Matching a wanted band gap within crystals of two elements

The goal is a band gap of 5.6 eV, with a tolerance of 0.2 eV. We go through 11 crystals of two elements one at a time and calculate the band gap with PBEsol in GPAW. The crystal structures come from a prior relaxation with PBE. For all candidates, the mean atomic mass is available beforehand, as listed below.

```
candidate,structure,mean atomic mass (u)
GeO2,P4_12_12,34.88
AlCu,R-3m,45.26
WPb2,P6_222,199.41
SiO2,P3_121,20.03
CuRh,NiAs type,83.23
Na2O,P6_3/mmc,20.66
SiGe,zinc blende,50.36
MnS,Cmc2_1,43.50
Mg2Pb,antifluorite,85.27
CoPt,R-3m,127.01
BeBr2,P3_121,56.27
```

The search draws on earlier results for crystals of two elements, which show that a higher mean atomic mass mostly comes with a smaller band gap.

1. The first candidate is Na2O, with a band gap of 1.5 eV.
2. This is too low, so the next candidate has a lower mean atomic mass: SiO2, at 20.03 u. It gives 5.6 eV.

This crystal is the one the search looks for, so the search ends here.